Search over pressure for a target volume per atom in TeO2 (P2_12_12_1)

We asked at which pressure the volume per atom of TeO2 (P2_12_12_1) reaches 15.88 Å³, to within 0.20 Å³, and answered this with PBEsol calculations in the unnamed plane-wave code. The setting can take only the values -2, -1, 0, 0.3 and 0.7 GPa, and no other values were available for the calculations.

A first run at 0 GPa gives 15.14 Å³.

Our value is too low. We know that pressure lowers the volume per atom, so the next setting to try is -2 GPa, and it yields 17.86 Å³.

The linear estimate based on the last two runs is about -0.54 GPa. At -1 GPa, the nearest setting available, the result is 15.90 Å³.

This is within the tolerance, so the search is complete.